I ask which of 9 crystals that contain cadmium has a minimum direct gap of 2.07 eV, within 0.10 eV, and calculate the minimum direct gap one candidate at a time with LAK in VASP 6.6.1. The structures used here had been relaxed beforehand with PBEsol, a different method.

Each candidate's mean atomic mass is known in advance, as listed in the following table.

```
candidate  structure  mean atomic mass (u)
Ga2CdS4          I-4                 54.30
HgCdSe2         P3m1                117.74
Zn2CdSe2S      I-4m2                 72.20
CrCdO4      I4_1/amd                 38.07
HfCdO3          Pnma                 67.78
Cd2SiGeO6         R3                 42.15
ZnCd5SeS5       P3m1                 72.23
CdS        rock salt                 72.23
MgCd2Se3        Immm                 81.01
```

Since earlier results for crystals that contain cadmium mostly pair a higher mean atomic mass with a smaller minimum direct gap, I use the mean atomic mass to pick which candidate to try.

1. I start with ZnCd5SeS5, whose minimum direct gap comes out as 1.66 eV.
2. The result falls short of the target. I therefore choose Zn2CdSe2S, whose mean atomic mass is lower at 72.20 u, and obtain 2.12 eV.

The value agrees with 2.07 eV within the tolerance, so this crystal is the answer to the search.